To find the strain along [111] under uniaxial stress for which the volume per atom of Li2Te (antifluorite) is 22.661 Å³ (within 0.030 Å³), I ran a series of PBEsol calculations in Quantum ESPRESSO. Only -1.2, 0, +1.2 and +2.4 % can be used as settings.

At +1.2 %, the first calculation yields 22.506 Å³. At this point the result was too low. It is known that stretching a crystal usually gives it more volume, so the next run used +2.4 % and gave 22.679 Å³.

That is close enough to the target of 22.661 Å³, and no further runs were needed. Interpolated between the calculated points, the setting for exactly 22.661 Å³ is roughly +2.28 %.